The aim is to find which of 12 crystals of space group I4_1/amd has a bulk modulus of 81.03 GPa within 6.00 GPa. Calculations with MACE-MPA-0 in MACE 0.3.16 treat the candidates one after the other.

The following table collects the volume per atom of each candidate as obtained in earlier calculations.

| candidate | volume per atom (Å³) |
|---|---|
| TaGaO4 | 11.3 |
| TaAlO4 | 11.0 |
| CoPtSi4 | 14.6 |
| CoPdSi4 | 14.4 |
| CaLi4N2 | 12.8 |
| YScN2 | 13.2 |
| FeCu | 11.9 |
| AuO2 | 14.5 |
| SnO2 | 14.1 |
| TaBO4 | 9.0 |
| ScAlAs2 | 19.8 |
| HfGeO4 | 11.9 |

The choice of candidates follows a trend seen in earlier results for crystals of space group I4_1/amd. In these, a larger volume per atom usually comes with a lower bulk modulus. For CoPdSi4, the first candidate, the calculation gives 155.62 GPa. To bring the value down, we move to ScAlAs2, which has a larger volume per atom (19.8 Å³). Its result is 79.28 GPa. This crystal is therefore the one we look for, and the search ends.